### Locating the share of Sr replaced by Ba at which SrO (rock salt) attains a target density

For SrO (rock salt), we seek the share of Sr replaced by Ba that yields a density of 5.632 g/cm³ to within 0.050 g/cm³, by means of PBEsol calculations in VASP. Runs are available exclusively at 0, 25, 50, 75 and 100 %, and no intermediate settings were examined.

The search begins at 0 %, where the value is 5.086 g/cm³. Because the first run, performed at the limiting setting, fell short of the target, the search is confined to one side, and 50 % is evaluated next, yielding 5.637 g/cm³. Agreement with 5.632 g/cm³ is thus achieved within the tolerance, concluding the search after two runs.